Using MACE-MPA-0 in MACE 0.3.16, we look for the share of In replaced by Ga at which InP (zinc blende) has a mean nearest-neighbour distance of 2.5931 Å, give or take 0.0100 Å. In this workflow the setting can take the values 0, 25, 50, 75 and 100 % and nothing in between.

At 75 %, the first calculation gives 2.4256 Å. That falls short of the target. To learn which way to move, we run a second calculation at 100 % and obtain 2.3848 Å. Moving that way made things worse, so the next run is at 50 %, on the opposite side. It yields 2.4576 Å. That step helped but did not reach the target. A run further on, at 25 %, gives 2.4860 Å. Still short of the target after a step in the right direction, we go on to 0 %. The result is 2.5891 Å. That is close enough to 2.5931 Å to fall within the tolerance, and the search stops after five runs.

The following table gives each run from the steps above, in the order in which they were made.

| share replaced (%) | mean nearest-neighbour distance (Å) |
|---|---|
| 75 | 2.4256 |
| 100 | 2.3848 |
| 50 | 2.4576 |
| 25 | 2.4860 |
| 0 | 2.5891 |